# Matching a target formation energy within crystals of space group Pmmm

This search covers 9 crystals of space group Pmmm. The target formation energy is −0.505 eV/atom, within 0.100 eV/atom. Candidates are calculated one after the other with MACE-MPA-0 in MACE 0.3.16.

For each candidate, earlier calculations provide the mean nearest-neighbour distance. These values are listed below.

| candidate | mean nearest-neighbour distance (Å) |
|---|---|
| HfTiSi2 | 2.6839 |
| ZrSiO4 | 1.9032 |
| MgSnS2 | 2.6850 |
| FePdPt2 | 2.7610 |
| Hf4P3C | 2.4592 |
| HfTi3O8 | 1.9821 |
| Al7Cu | 2.7538 |
| Ni5Cu4Pd3Sn4 | 2.6892 |
| Hf2SiGe | 2.7222 |

For crystals of space group Pmmm, earlier results link mean nearest-neighbour distance and formation energy. A larger mean nearest-neighbour distance mostly comes with a higher formation energy. The choice below follows this.

Ni5Cu4Pd3Sn4 is calculated first. The formation energy is −0.176 eV/atom.

This is too high. The next choice is HfTiSi2, whose mean nearest-neighbour distance is smaller, at 2.6839 Å. It gives −0.473 eV/atom.

This crystal is the one sought. The search ends.